For GaN (wurtzite), the shear strain between [0001] and [1-100] is sought at which the minimum direct gap comes to 3.069 eV, with a tolerance of 0.006 eV. Each run uses HSE06 as implemented in VASP. Geometries were taken from a prior relaxation with r2SCAN. The available runs are restricted to the settings 0, +1.5, +3 and +4.5 %.

At 0 %, the first run yields 3.192 eV. Because the initial run was made at the extreme setting and its value was too high, the search could continue in one direction only. At +3 % the value is 3.118 eV. A straight line through the last two runs reaches the target at about +5.0 %. The nearest available setting is +4.5 %, which gives 3.067 eV. With this result the target of 3.069 eV is met within the tolerance, and the search ends.